There are 12 crystals that contain antimony to choose from, and the goal is a minimum direct gap of 1.1 eV within 0.1 eV. Candidates are calculated in turn with PBEsol in VASP 6.6.1. The following list gives the mean atomic mass of each candidate, known in advance.

```
candidate          mean atomic mass (u)
LaAl2SbO6 (I-42m)                  41.1
B3SbAs2 (Imm2)                     50.7
GaB3SbAs3 (Pmm2)                   56.1
B2SbP (P3m1)                       43.6
Rb3Sb (Fm-3m)                      94.5
LiMgSb (P6_3mc)                    51.0
NbSbO4 (P2_1/c)                    46.4
Li2NbSbO6 (P4/m)                   32.5
Zn2SbAsO7 (C2/m)                   39.9
LiBeSb (P4/nmm)                    45.9
Al7Sb2As2P3 (R3m)                  48.2
Al4Bi2SbP (Pmm2)                   84.8
```

The choice follows a trend seen in earlier results for crystals that contain antimony: those with a higher mean atomic mass mostly have a smaller minimum direct gap. I started with LaAl2SbO6 and got a minimum direct gap of 1.9 eV. Too high. The next candidate is GaB3SbAs3, whose mean atomic mass is higher at 56.1 u, and it gives 0.3 eV. From the last two results, the linear estimate is a mean atomic mass of about 48.6 u. Among those left, Al7Sb2As2P3 is nearest with 48.2 u. It gives 0.6 eV. Too low. The next candidate is B2SbP, whose mean atomic mass is lower at 43.6 u, and it gives 1.1 eV. With this result inside the tolerance, the search is complete after four runs.